# Share of S replaced by Se as a control on the lattice parameter a of CuS2 (Pnnm)

My aim in this section is to find the share of S replaced by Se at which CuS2 (Pnnm) attains a lattice parameter a of 4.908 Å, to within 0.020 Å. The calculations were done with PBE, using VASP 6.6.1. The available data are limited to the settings 0, 25, 50, 75 and 100 %.

I started the search at 75 %, where the value comes out as 4.972 Å. The value is above the target, and a single run does not show which way to go. A second calculation at 25 % gives 4.803 Å. Drawing a straight line through the two most recent points, I expect the target at about 56 %. The nearest setting I can use is 50 %, giving 4.908 Å. With this result inside the tolerance, no further runs are needed. The search took three runs.

Every run mentioned above is listed in the next table, in the sequence in which I carried them out.

| share replaced (%) | a (Å) |
|---|---|
| 75 | 4.972 |
| 25 | 4.803 |
| 50 | 4.908 |